## Mean nearest-neighbour distance of Zr (hcp) as a function of pressure

The pressure at which the mean nearest-neighbour distance of Zr (hcp) equals 3.135 Å, to within 0.003 Å, is found by calculations in VASP 6.6.1 with PBEsol. Only the following settings are available for calculation: 0, 2, 4 and 8 GPa.

At 0 GPa, the first run yields 3.152 Å. The value so far is too high. Since pressure usually brings the atoms closer together, the next run uses 4 GPa. It gives 3.117 Å.

From the last two runs, a straight line puts the target near 1.9 GPa. Taking the closest setting, 2 GPa, gives 3.134 Å. This meets the target 3.135 Å within the tolerance. The search ends, having taken three runs.